On the pressure required for a given density of K2ZrZnO4 (F-43m)

At which pressure does the density of K2ZrZnO4 (F-43m) come to 2.763 g/cm³, within 0.010 g/cm³? Calculations with PBE, carried out in Quantum ESPRESSO, are used to answer this. A run may be performed at each of the settings 0, 1.5, 3 and 6 GPa, but at no other setting.

A first run is made at 1.5 GPa. It gives 2.831 g/cm³. The current value is too high. It is known that pressure raises the density, so the search continues with 0 GPa, which yields 2.766 g/cm³. This is within the tolerance, and the search ends here.